Target mean nearest-neighbour distance for AlGaInN3 (P3m1): search over the pressure

The aim is to find the pressure at which AlGaInN3 (P3m1) has a mean nearest-neighbour distance of 1.954 Å, to within 0.001 Å. Calculations use PET-OMat-S in UPET. Only the settings 0, 1.5, 3 and 6 GPa can be used.

First run: 0 GPa, giving 1.965 Å.

So far the value is too high. We know that pressure usually brings the atoms closer together. The search therefore moves to 3 GPa and obtains 1.954 Å. This value is within the tolerance of the target. The search took two runs in total.